## A screen of films that contain silicon for a chosen electron affinity

Among 16 films that contain silicon, the workflow searches for one with an electron affinity of 2.74 eV within 0.07 eV. The electron affinity is obtained from PBEsol calculations in the unnamed plane-wave code, one candidate at a time.

The following table gives the band gap of the candidates, as obtained in earlier calculations.

```
candidate        crystal structure             film  band gap (eV)
ThSiO4(110)               I4_1/amd            7.6 Å            4.1
Zn2SiO4(010)                  Pbam           14.0 Å            2.0
CdCu2SiTe4(100)              I-42m           12.2 Å            0.6
Si3As3N(0001)               P6_3/m            9.6 Å            1.2
SiGe(100)                     C2/c  9.6 Å, H-capped            1.0
ZrSiC2(11-20)                 P3m1            6.6 Å            0.2
SiGe2Sn(11-20)                P3m1  6.2 Å, H-capped            1.8
SiS2(110)                    I-42d           13.6 Å            2.4
Ag2SiTe3(010)               Cmc2_1            7.6 Å            0.8
SiC(100)                      C2/m           14.9 Å            0.3
Ag2SiSe3(010)               Cmc2_1           10.8 Å            1.0
Ag2HgSiTe4(100)              I-42m            9.4 Å            0.4
ThHfSi2O8(100)               I-4m2           10.3 Å            4.2
SiGeN2O(100)                  P2_1            4.8 Å            2.8
SiO2(101)                 P4_12_12            4.1 Å            5.5
Cu2SiS3(110)                Cmc2_1            5.4 Å            0.7
```

Previous results for films that contain silicon point to a common trend, in which candidates with a larger band gap mostly have a smaller electron affinity. This trend is used to pick the next candidate.

Starting with Ag2SiSe3(010), the calculated electron affinity is 4.33 eV. To bring the value down, the next candidate should have a larger band gap. The choice is SiO2(101), at 5.5 eV, which gives 2.77 eV. With this result inside the tolerance, the crystal is identified, and the workflow stops after two runs.